### Choosing the biaxial strain in its plane that gives Ti3SnSe8 (single layer) a wanted film height

This search concerns Ti3SnSe8 (single layer) and its film height. The target is 2.99 Å, with a tolerance of 0.01 Å. The setting to vary is the biaxial strain in its plane, and the runs use CHGNet 0.3.0 in the chgnet package. Calculations are available only at -2, -1, 0, +1 and +2 %.

The first setting tried is 0 %. The calculation gives 3.09 Å.

The first value lies above the target. One run cannot tell which way to move. A second run at +2 % gives 2.99 Å.

That meets the target of 2.99 Å. No further runs are needed.